Using PBEsol in VASP, we looked for the biaxial strain in the (001) plane at which the minimum direct gap of AlAs (zinc blende) comes to 1.58 eV, allowing a deviation of 0.02 eV. The available runs are restricted to 0, +0.75, +1.5 and +2.25 %, and intermediate settings were not computed.

The first run, at +0.75 %, gives 1.79 eV. As the result is too high and the direction is not yet known, a second run at 0 % followed, giving 1.90 eV. A linear estimate from the last two runs points to about +2.18 %. We used +2.25 %, as near to this as possible, and found 1.58 eV. That is close enough to the target, 1.58 eV, and the search stops here after three runs.